### Matching a target electron affinity within films that contain aluminium

This search goes through 11 films that contain aluminium to find one with an electron affinity of 3.412 eV, within 0.050 eV. The electron affinity is calculated for one candidate at a time, using HSE06 in VASP. The structures used here come from an earlier relaxation with r2SCAN. The table below lists the band gap for each candidate, as found in earlier calculations.

| candidate | crystal structure | film | band gap (eV) |
|---|---|---|---|
| ScAlIn2N4(010) | Cm | 8.5 Å | 2.18 |
| Al3GaIn2As3P3(010) | Cm | 6.1 Å | 1.19 |
| Al2In2P3N(11-20) | P3m1 | 3.8 Å | 3.01 |
| AlGa2Sb2As(11-20) | P3m1 | 6.4 Å | 0.75 |
| AlGa4Sb2As3(11-20) | R3m | 8.3 Å | 1.48 |
| NbAlO4(010) | Pbcn | 16.9 Å | 4.17 |
| Al5As3P2(11-20) | R3m | 7.9 Å | 1.94 |
| AlInP2(100) | Pmn2_1 | 8.0 Å | 2.67 |
| GaAlAs2(11-20) | R3m | 4.0 Å | 2.48 |
| Al3SbAs2(11-20) | P3m1 | 6.2 Å | 0.80 |
| AlIn2SbP2(010) | Imm2 | 6.4 Å | 0.40 |

Among films that contain aluminium, a larger band gap has mostly gone together with a smaller electron affinity in earlier results, which helps guide the choice here.

First up is Al5As3P2(11-20), with an electron affinity of 4.026 eV.

That is too high. The next candidate, Al2In2P3N(11-20), has a larger band gap (3.01 eV) and gives 3.183 eV.

A straight line through the last two results puts the target at a band gap of about 2.72 eV. Of the candidates left, AlInP2(100) comes nearest (2.67 eV), and it gives 3.420 eV.

This crystal meets the target of 3.412 eV within the tolerance, and the search ends.